# Volume per atom of Ba2ZrTiO6 (P4/mmm) as a function of strain along [110] under uniaxial stress

The strain along [110] under uniaxial stress is varied until the volume per atom of Ba2ZrTiO6 (P4/mmm) equals 13.943 Å³ to within 0.009 Å³. Each run is a calculation with rigid-ion Morse in LAMMPS 22 Jul 2025. Runs can be carried out at 0, +1, +2 and +3 % only.

Starting at 0 %, the value obtained is 13.766 Å³. At this stage the result is too low. It is known that stretching a crystal usually gives it more volume. The search therefore moves to +1 %, where the calculated value is 13.823 Å³. From the last two points, a linear estimate puts the target at roughly +3.1 %. Using +3 %, the nearest available setting, the calculation gives 13.944 Å³. The result matches the target within the tolerance, and the workflow stops after three runs.